At which biaxial strain in the (001) plane does the minimum direct gap of ZnSe (zinc blende) reach 1.16 eV, within 0.01 eV? PBEsol calculations in Quantum ESPRESSO answer this. Only 0, +0.75, +1.5 and +2.25 % are available as settings for the runs.

We start at +2.25 % and obtain 1.06 eV. The first run used an end setting of the range and its result was too low, so only settings on one side remain. The next is +0.75 %, which gives 1.18 eV. The results at +0.75 % and +2.25 % lie on either side of the target. The intermediate setting +1.5 % gives 1.12 eV. The search ends without a match. +0.75 % and +1.5 % are adjacent settings whose results bracket 1.16 eV, but neither is within the tolerance. Closest: +0.75 %, giving 1.18 eV. A straight line between the two reaches the target near +1.00 %.